### Search over share of P replaced by As for a target lattice parameter a in SnP (rock salt)

The aim here is to find the share of P replaced by As at which SnP (rock salt) has a lattice parameter a of 5.647 Å, within 0.010 Å. The lattice parameter a was calculated with PBE in the unnamed plane-wave code. Only the settings 0, 25, 50, 75 and 100 % are accessible in these calculations.

The first run, at 75 %, gives 5.758 Å. This lies above the target. To learn in which direction the value changes, a second run was made at 25 %, giving 5.651 Å. This is within the tolerance of the target, and the search ends here.